For Zr5C2N3 (R-3m), the aim is to find the biaxial strain in the (0001) plane at which the mean nearest-neighbour distance comes to 2.291 Å within 0.001 Å. Calculations with PET-MAD-S 1.6, carried out in UPET, settle the matter. Runs are possible at no settings other than -2.25, -1.5, -0.75 and 0 %, so the question can be answered only to within the spacing of this set.

At 0 %, the starting point, the result is 2.307 Å.

It is known that stretching a crystal usually moves its atoms apart. With the current value too high, this fixes the side on which the search must continue, and the run with -0.75 % returned 2.299 Å.

A straight line through the last two runs reaches the target at about -1.50 %. The nearest available setting is -1.5 %, which gives 2.291 Å.

This meets the target 2.291 Å within the tolerance, which concludes the search after three runs.